It was to be determined at which biaxial strain in the (010) plane the minimum direct gap of WMo3S8 (Pmm2) comes to 1.903 eV within 0.020 eV. Calculations were performed with GPAW 26.7.0 at the HSE06@PBE level. Structural relaxation had been performed with r2SCAN+rVV10 before the calculations reported here. The accessible settings are restricted to 0, +1, +2 and +3 %, and no runs are possible at any other value.

Initially, +3 % was used, and 1.720 eV was obtained. A value below the target was obtained in the first run, which used a setting at one end of the range. The search is therefore continued on the one remaining side, with +2 %. The result is 1.831 eV. The last two results, joined by a straight line, place the target at about +1.4 %. At +1 %, the nearest setting available, 1.952 eV was obtained. The search is ended without a suitable setting. For the neighbouring settings +1 % and +2 %, results on either side of 1.903 eV were obtained, and neither lies within the tolerance. The nearest result, 1.952 eV, was given by +1 %. Linear interpolation between the two places the target at about +1.4 %.